The task is to find the biaxial strain in the (11-20) plane at which ScAl2GaO6 (R3) has a mean nearest-neighbour distance of 1.9317 Å, allowing a deviation of 0.0006 Å. To do so, we perform calculations with PBE in VASP 6.6.1. The available settings are limited to -1.6, -0.8, 0, +0.8 and +1.6 %, and the answer must be sought among these.

A first calculation is made at 0 %. The result is 1.9283 Å. The current value is too low. From physics we expect the following: stretching a crystal usually moves its atoms apart. Following this, we continue with +1.6 % and obtain 1.9317 Å. At +1.6 % we obtain 1.9317 Å, which is within the tolerance. The search is complete after two runs.